# Searching among films that contain zinc for a given band gap

I wanted to find out which of 14 films that contain zinc had a band gap of 1.86 eV, within 0.08 eV. The candidates were calculated one at a time with r2SCAN in the unnamed plane-wave code. Before the search, the mean nearest-neighbour distance of each candidate was collected from earlier calculations:

\begin{tabular}{lrrr}
\hline
candidate & crystal structure & film & mean nearest-neighbour distance (Å) \\
\hline
MgZn3O4(010) & Cm & 8.1 Å & 1.9164 \\
CaZnBiF(100) & P4/nmm & 4.2 Å & 2.4159 \\
MgZnCdP2(11-20) & – & 8 Å, Cd at the surface & 2.4956 \\
BaSrZn2S2O2(010) & Amm2 & 5.8 Å & 2.1934 \\
ZnCd2Hg3Te3S3(010) & Cm & 13.0 Å & 2.5173 \\
ZnCN2(110) & I-42d & 12.4 Å & 1.3980 \\
HgZnTe2(11-20) & R3m & 11.1 Å & 2.6684 \\
InGaZnO4(11-20) & R3m & 8.2 Å & 1.9404 \\
SrZnO2(010) & Pnma & 6.6 Å & 2.0456 \\
MgZnO2(110) & P4/mmm & 8.5 Å & 2.1063 \\
Mg2ZnO3(11-20) & P-3m1 & 4.5 Å & 2.0288 \\
ZnCdTe2(11-20) & P3m1 & 11.0 Å & 2.6656 \\
Th3LaZn2(110) & Fmm2 & 9.7 Å & 2.9757 \\
Mg3ZnO4(11-20) & R-3m & 4.5 Å & 2.0314 \\
\hline
\end{tabular}

Earlier results showed a trend for films that contain zinc: those with a larger mean nearest-neighbour distance mostly had a smaller band gap. This guided which candidate was tried.

The first candidate was HgZnTe2(11-20), with a calculated band gap of 1.21 eV.

This was too low, so a crystal with a smaller mean nearest-neighbour distance was chosen next: CaZnBiF(100), whose mean nearest-neighbour distance was 2.4159 Å. It gave 0.44 eV.

With CaZnBiF(100), the value moved away from the target instead of toward it. This showed that the mean nearest-neighbour distance alone did not decide the result, and the search was continued. Because the result was too low, the search turned to a smaller mean nearest-neighbour distance. MgZn3O4(010), with a mean nearest-neighbour distance of 1.9164 Å, gave 2.17 eV.

The last two results, joined by a straight line, pointed to a mean nearest-neighbour distance of about 2.0059 Å. The next candidate was therefore Mg2ZnO3(11-20), with 2.0288 Å, and it gave 0.99 eV.

A straight line through the last two results put the target at a mean nearest-neighbour distance of about 1.9459 Å. Of the remaining candidates, InGaZnO4(11-20) came closest, with 1.9404 Å, and it gave 1.89 eV.

The result was within the tolerance, so this crystal was the one looked for.